Among 10 nitrogen-doped crystals, one with a substitution energy of 5.7 eV, within 0.2 eV, is sought. The substitution energy is obtained with PBE in VASP 6.6.1, one candidate per run. The table lists the change in volume per atom of each candidate, taken from earlier calculations.

| candidate | crystal structure | defect | change in volume (%) |
|---|---|---|---|
| TiO2 | P4_2/mnm | N-doped, cell of 24 atoms | 0.69 |
| Si5GeC6 | P3m1 | N-doped, cell of 48 atoms | −0.23 |
| Si4GeSnC4 | P3m1 | N-doped, cell of 30 atoms | −0.19 |
| MgSn2Se2S | P-3m1 | N-doped, cell of 24 atoms | −1.61 |
| Cu2O | Cmme | N-doped, +2.4% biaxial strain in the (110) plane, cell of 24 atoms | −0.68 |
| ZrHf3O8 | Pmm2 | N-doped, cell of 24 atoms | 0.73 |
| Hf3Nb3Al2C4 | P-3m1 | N-doped, cell of 36 atoms | −0.36 |
| YTaC2 | R-3m | N-doped, cell of 28 atoms | −0.41 |
| HfSi2SnO8 | Cmm2 | N-doped, cell of 24 atoms | 0.36 |
| Cd2SnO4 | Imma | N-doped, cell of 28 atoms | 0.27 |

The choice is guided by earlier results for nitrogen-doped crystals: a higher substitution energy is mostly found where the change in volume per atom is larger.

The first candidate is N-doped TiO2, with a substitution energy of 4.9 eV. Since the value is below the target, a crystal with a larger change in volume per atom is chosen next. This is N-doped ZrHf3O8 (0.73 %), which gives 5.6 eV. This crystal meets the target, which ends the search.